The minimum direct gap of GaAlSb2 (Cm) is calculated at several values of shear strain between [100] and [010] with vdW-DF-cx in SIESTA, until it reaches 0.379 eV to within 0.010 eV. The geometries come from an earlier relaxation with PBE. Calculations are available only at 0, +2.25, +4.5 and +6.75 %.

A first run at 0 % yields 0.477 eV. With the first result too high at an end of the range, only one side of the settings was left to try. Setting +4.5 % came next and yielded 0.342 eV. On a linear estimate from the two latest runs, the target lies near +3.3 %. The nearest setting is +2.25 %, giving 0.412 eV. The search ends without a match. Settings +2.25 % and +4.5 % are neighbours whose results bracket 0.379 eV, yet both fall outside the tolerance. Of the two, +2.25 % comes closest at 0.412 eV. Linear interpolation puts the target at roughly +3.3 %.

Each calculation mentioned above appears in the following table, ordered as it was run.

```
strain (%)  minimum direct gap (eV)
0                             0.477
4.5                           0.342
2.25                          0.412
```